# Screening crystals with the Heusler structure by longitudinal speed of sound

The task is to find which of 10 crystals with the Heusler structure has a longitudinal speed of sound of 4.4 km/s, within 0.1 km/s. The longitudinal speed of sound is calculated for one candidate at a time, with PBEsol in VASP.

For each candidate, the volume per atom is known from previous calculations. The table collects these values.

```
candidate  volume per atom (Å³)
FeRu2Sn                  14.526
Y2TlAg                   24.670
TiNbRu2                  14.799
MnRu2Sn                  14.545
AlFe2Sn                  12.973
Ga2CoRu                  12.492
MnCo2Ge                  11.290
YCu2Sn                   17.458
LiGa2Co                  12.130
Ca2LiIn                  27.729
```

Earlier results cover crystals with the Heusler structure. In them, a lower longitudinal speed of sound usually accompanies a larger volume per atom. That trend guides which candidate comes next.

AlFe2Sn is calculated first. Its longitudinal speed of sound is 6.2 km/s. That is too high. The next candidate has a larger volume per atom. It is Y2TlAg, with a volume per atom of 24.670 Å³. It gives 3.6 km/s. This lies below the target. The search moves to a smaller volume per atom. The candidate is YCu2Sn (17.458 Å³), and it gives 4.4 km/s. The match is found. The search ends here, after three runs.